## VN (rock salt): solving for the pressure that yields a given shortest interatomic distance

Goal of this workflow: a shortest interatomic distance of 2.023 Å (within 0.005 Å) for VN (rock salt), reached by adjusting the pressure. Each run is a PBE calculation in the unnamed plane-wave code. You can choose from -2, -1, 0, 1.8, 4.2, 9, 18, 30 and 60 GPa. Other settings cannot be run.

We start at 9 GPa and get 2.040 Å. So far the value is too high, and pressure usually brings the atoms closer together. That points to 30 GPa as the next setting, and it gives 2.004 Å. A linear estimate from the last two runs suggests 18.9 GPa. The nearest setting on offer is 18 GPa, and it gives 2.024 Å. The result falls within the tolerance, which completes the search.